Calculations with PET-OMAD-S in UPET were performed for one candidate at a time, to identify which of 10 crystals of two elements has a longitudinal speed of sound of 4.0 km/s within 0.1 km/s. The volume per atom of each candidate, taken from earlier calculations, is listed below.

```
candidate,structure,volume per atom (Å³)
SiGe9,R3m,22.5
Li2Se,antifluorite,17.5
SiSn7,P3m1,32.7
AuPd,P4/mmm,15.7
Ca2Si,Pnma,26.5
Ag3Hg,Cu3Au type,17.5
CsBi,P4/mmm,38.0
Al3Cu,P-3m1,14.7
Ni4W,I4/m,11.3
PdRh,P4/mmm,14.0
```

For crystals of two elements, earlier results indicate that the longitudinal speed of sound tends to be lower when the volume per atom is larger. This was used to select the next candidate. Starting with Al3Cu, the longitudinal speed of sound comes out as 5.5 km/s. To lower the result, a candidate with a larger volume per atom was selected: Ca2Si, with 26.5 Å³. It gives 5.5 km/s. The value lies above the target. CsBi, whose volume per atom is larger at 38.0 Å³, was calculated next and gives 2.5 km/s. A straight line through the last two results puts the target at a volume per atom of about 32.2 Å³. Of the remaining candidates, SiSn7 (32.7 Å³) comes nearest and gives 3.5 km/s. The search ended without a match. From the results obtained and the selection rule, the target crystal is expected to have a volume per atom between 26.5 Å³ and 32.7 Å³, but none of the untried candidates falls in this interval. The closest value was obtained for SiSn7, at 3.5 km/s.